For WSiC2 (P6_3mc), we look for the biaxial strain in the (0001) plane that brings the mean nearest-neighbour distance to 1.9114 Å, within 0.0010 Å. Each setting is calculated with PBE, using the unnamed code. The available settings are -3, -2, -1 and 0 %. Runs at other values are not possible.

We start at 0 % and obtain 1.9400 Å. The value so far is too high. Since stretching a crystal usually moves its atoms apart, the next setting should lie on the side that corrects this, so the next run uses -1 %. It gives 1.9302 Å. The linear estimate from the last two runs is about -2.9 %. The nearest setting that can be used is -3 %. It gives 1.9117 Å. That is close enough to the target 1.9114 Å, and the search ends after three runs.